Which of 12 crystals that contain germanium reaches a band gap of 0.77 eV? A deviation of up to 0.07 eV is accepted. The candidates are calculated one after the other, using HSEsol in the unnamed plane-wave code. The geometries come from a prior relaxation with rVV10.

For each candidate, the mean atomic mass is already known. It is given below.

```
candidate          mean atomic mass (u)
V2Ge2Te5 (P3m1)                    98.3
GaGe2SbTe5 (P3m1)                 108.3
Sc2Ge2O5 (P-3m1)                   35.0
Lu2Ge2O5 (P-3m1)                   63.9
Y2Ge2Te5 (P-3m1)                  106.8
MgWGe2O5 (P3m1)                    48.2
GeCl2 (CdI2 type)                  47.8
ScGe2SbTe5 (P3m1)                 105.6
Ge4TeSeS2 (Pm)                     70.2
PtGeSe2S2 (P2/m)                   81.6
GaGe2SbSe5 (P3m1)                  81.3
In2Ge2O5 (P-3m1)                   50.5
```

The choice of candidates relies on earlier results for crystals that contain germanium. There, the band gap mostly falls as the mean atomic mass rises. Those with a higher mean atomic mass mostly have a smaller band gap. Run 1: Lu2Ge2O5. Result: 1.46 eV. Since the value is too high, PtGeSe2S2 follows. Its mean atomic mass of 81.6 u is higher. The calculation gives 0.74 eV. The condition is fulfilled by this crystal. No further candidates are examined.